The question is which pressure gives AlSb (zinc blende) a density of 4.511 g/cm³, allowing a deviation of 0.020 g/cm³. I answer it with SIESTA, at the PBEsol+D3 level. Only the settings 0, 2, 4 and 6 GPa are open to calculation.

A first calculation at 6 GPa yields 4.618 g/cm³.

I next try 2 GPa, because the current value is too high and pressure raises the density. The run gives 4.371 g/cm³.

From the last two runs, a straight line points to about 4.3 GPa. At 4 GPa, the nearest available setting, the result is 4.500 g/cm³.

The result falls inside the tolerance, and I stop the search at this point.